To find a crystal with a maximum zone-centre phonon frequency without LO shift of 108 cm⁻¹ within 20 cm⁻¹ among 12 crystals of space group P-3m1 that contain bismuth, candidates are calculated one after another with MACE-MPA-0 in MACE. The table below lists the bulk modulus of every candidate, taken from earlier calculations.

| candidate | bulk modulus (GPa) |
|---|---|
| ZnNiBi2 | 62.14 |
| LaGa2BiO6 | 136.68 |
| GaAu2BiO4 | 96.74 |
| AlAu2BiO4 | 112.90 |
| ScIn2BiO6 | 139.32 |
| SrCd2Bi2 | 30.34 |
| Ga2InBiO6 | 153.51 |
| NiPdBi2 | 79.79 |
| LaIn2BiO6 | 126.35 |
| GaAg2BiO4 | 96.40 |
| NiAuBi2 | 75.54 |
| InAu2BiO4 | 91.95 |

Earlier results for crystals of space group P-3m1 that contain bismuth show that those with a higher bulk modulus mostly have a higher maximum zone-centre phonon frequency without LO shift, and this guides the choice of candidates.

1. First, LaIn2BiO6 is calculated, giving a maximum zone-centre phonon frequency without LO shift of 580 cm⁻¹.
2. The next candidate, ZnNiBi2, has a lower bulk modulus of 62.14 GPa, chosen because the last result was too high. Its result is 161 cm⁻¹.
3. The value is too high, which points to a lower bulk modulus. The next candidate, SrCd2Bi2 at 30.34 GPa, gives 101 cm⁻¹.

This crystal meets the target of 108 cm⁻¹, so the search ends after three runs.